**Finding a prescribed density of states near the Fermi level within crystals of space group P-6m2**

Which of 10 crystals of space group P-6m2 has a density of states near the Fermi level of 1.152 states/eV per atom, to within 0.030 states/eV per atom? To answer this, the density of states near the Fermi level is calculated for one candidate at a time, with optB88-vdW in CP2K. All structures had first been relaxed with PBE+D3(BJ), and the calculations were then done on them. The table below gives the mean atomic mass of each candidate, which is known in advance.

| candidate | mean atomic mass (u) |
|---|---|
| ZnSnN2 | 53.0 |
| NbWSe4 | 98.8 |
| ZnGeN2 | 41.5 |
| TaTeS | 113.5 |
| ZnSiN2 | 30.4 |
| ReMoSe4 | 99.7 |
| ReSeS | 99.1 |
| ReMoSe2S2 | 84.0 |
| NbTeS | 84.2 |
| PtWS4 | 84.5 |

Since earlier results for crystals of space group P-6m2 show the density of states near the Fermi level mostly to be higher when the mean atomic mass is higher, the candidates are chosen with this in mind. First, PtWS4 is calculated, giving 0.519 states/eV per atom. That is too low, so the next candidate is a crystal with a higher mean atomic mass: ReMoSe4, whose mean atomic mass is 99.7 u. It gives 0.557 states/eV per atom. The result is below the target. We therefore move to a higher mean atomic mass and take TaTeS (113.5 u), which gives 1.130 states/eV per atom. That matches the target, 1.152 states/eV per atom, and the search ends here.